## Matching a target ionisation energy within a set of films with (10-10) faces

Among 8 films with (10-10) faces, we look for an ionisation energy of 6.204 eV, give or take 0.070 eV. The candidates are calculated one after another using PBE+D3 in CP2K 2026.2. Structural relaxation was done in a separate step with PBEsol, ahead of these calculations.

The table below lists the band gap for every candidate, taken from earlier calculations.

| candidate | crystal structure | film | band gap (eV) |
|---|---|---|---|
| In3BiSb2(10-10) | – | 12 Å, Bi at the surface | 0.4 |
| MgZn5O6(10-10) | P31m | 4.9 Å | 2.0 |
| AlN(10-10) | wurtzite | 8.1 Å | 2.6 |
| CaMg3Zn2O6(10-10) | – | 10 Å, Ca at the surface | 0.6 |
| Al5GaN6(10-10) | P31m | 14.1 Å | 3.0 |
| In3Sb2P(10-10) | – | 12 Å, P at the surface | 0.4 |
| InSb(10-10) | – | 12 Å, Sb at the surface | 0.6 |
| In3Sb2As(10-10) | – | 12 Å, As at the surface | 0.6 |

We let earlier results for films with (10-10) faces guide the choice. In those, the ones with a larger band gap mostly have a higher ionisation energy.

1. The first candidate is In3Sb2As(10-10), with an ionisation energy of 4.681 eV.
2. The value falls short, so we look for a larger band gap. MgZn5O6(10-10) has 2.0 eV and gives 6.222 eV.

With this result within the tolerance, we have found our crystal after two runs in total.